This entry determines the share of O replaced by N at which the lattice parameter c of YAlO3 (P3m1) reaches 6.96 Å, within 0.01 Å, using SevenNet-0 calculations in SevenNet. The data cover the settings 0, 4.76, 8.33 and 16.67 % and no others.

The first run, at 8.33 %, gives 6.84 Å. This is too low. A single run does not show which way to go, so a second run is made at 4.76 %. It gives 6.72 Å. The last step went the wrong way, so the next run is on the other side, at 16.67 %. It gives 6.96 Å. Here the result is close enough to 6.96 Å to fall within the tolerance, which ends the search.